Tuning the density of TaNbAl6 (C2/m) by pressure

At which pressure does the density of TaNbAl6 (C2/m) reach 5.89 g/cm³, within 0.01 g/cm³? Calculations with MACE-MPA-0 in MACE answer this. The settings open to calculation are 0, 2, 4 and 8 GPa, and no others.

Starting at 4 GPa gives 6.03 g/cm³.

The current value is too high. It is known that pressure raises the density. The next setting is therefore 0 GPa, giving 5.89 g/cm³. The result is within the tolerance, and the search stops.